Which pressure brings Ru3Mo2 (P-3m1) to the wanted volume per atom?

The task is to find the pressure that brings the volume per atom of Ru3Mo2 (P-3m1) to 14.85 Å³, within 0.03 Å³. Calculations with SevenNet-0 in SevenNet answer it. At present the workflow accepts just the settings 0, 2.5, 5 and 10 GPa.

Our first run uses 10 GPa and returns 14.31 Å³. The last run leaves the value too low. It is known that pressure lowers the volume per atom. Accordingly, the next run takes 5 GPa, giving 14.57 Å³. A linear estimate from the last two runs puts the target near -0.4 GPa. We run the nearest available setting, 0 GPa, and get 14.84 Å³. This lies within the tolerance, and the search closes after three runs.